Finding the thickness of a film with (110) faces that gives Ni2SiGe (Pmm2) the surface energy I want

Which thickness of a film with (110) faces brings the surface energy of Ni2SiGe (Pmm2) to 0.738 J/m², within 0.005 J/m², can be answered with PBE calculations in VASP, and that is what was done here. Keep in mind that the available settings are limited to 4.6, 6.9, 9.1 and 11.4 Å.

Starting at 6.9 Å, the calculation yields 0.784 J/m². The value is above the target. With only one run there is no way to know which direction helps, so a second calculation at 4.6 Å follows and yields 0.809 J/m². Reversing direction after a step the wrong way, the run at 9.1 Å gives 0.737 J/m². That is within the tolerance of the target, so the search stops here.